**The band gap of crystals of three elements: looking for a match**

We search 12 crystals of three elements for a band gap of 3.7 eV, allowing 0.2 eV either way. One candidate at a time, the band gap is calculated with r2SCAN in GPAW. The atomic positions and cell shapes were relaxed in advance, using LDA. The following table gives the known mean atomic mass for every candidate.

```
candidate         structure  mean atomic mass (u)
MgSnO3                  R-3                 38.20
TiGeC2               P6_3mc                 36.13
Ga2AsP                  R3m                 61.34
SrTiO3                 P4mm                 36.70
GaAlN2                   Pm                 31.18
TaVF                     Cm                 83.63
LuCu4Pt               F-43m                104.04
TiFe8W3                P3m1                 87.18
HgCdTe2                P3m1                142.05
Ni4SiGe3                 Pm                 60.09
AlGaO3                  R3c                 28.94
SrZrO3     cubic perovskite                 45.37
```

Earlier results show that, for crystals of three elements, the band gap is mostly smaller where the mean atomic mass is higher. This is the rule we use to pick candidates.

We begin with SrTiO3, which gives 2.4 eV.

We are too low, which points to a crystal with a lower mean atomic mass. With 31.18 u, GaAlN2 fits, and it gives 3.7 eV.

With that, this crystal meets the target of 3.7 eV, and no further candidates need checking.